Finding a crystal with a chosen interlayer binding energy among sheets that contain platinum

The task is to pick, from 10 sheets that contain platinum, a crystal whose interlayer binding energy is 0.431 J/m², give or take 0.020 J/m². Each candidate is calculated in turn with PBE+D3(BJ), using VASP 6.6.1. Here are the candidates together with their layer spacings, taken from earlier calculations.

```
candidate,form,layer spacing (Å)
Pt2TeS,"turned 180°, S over Te",6.710
Pt3Te2Se4,"parallel, Se over Te",14.678
PtSe2,"parallel, Se over Pt",5.578
PtBrCl,"parallel, Br over Cl",6.115
PtO2,"parallel, O over O",4.845
PtTe2,"parallel, Te over Te",6.585
Pt2TeSe,"parallel, Se over Pt",6.875
PtSeS,"parallel, Se over Pt",5.469
NiPtSe2,"parallel, Se over Ni",6.493
PtS2,"turned 180°, S over S",6.011
```

When we choose among the candidates, a pattern from earlier results helps. In sheets that contain platinum, those with a larger layer spacing mostly also have a higher interlayer binding energy. We start with Pt2TeS, whose interlayer binding energy comes out as 0.633 J/m². To bring the value down, a crystal with a smaller layer spacing is needed. PtO2, with a layer spacing of 4.845 Å, gives 0.265 J/m². If we draw a straight line through the last two results, it reaches the target at a layer spacing of roughly 5.686 Å. The closest remaining candidate is PtSe2 (5.578 Å), which gives 0.440 J/m². This falls within the tolerance, so the search is complete after three runs, and this crystal is our answer.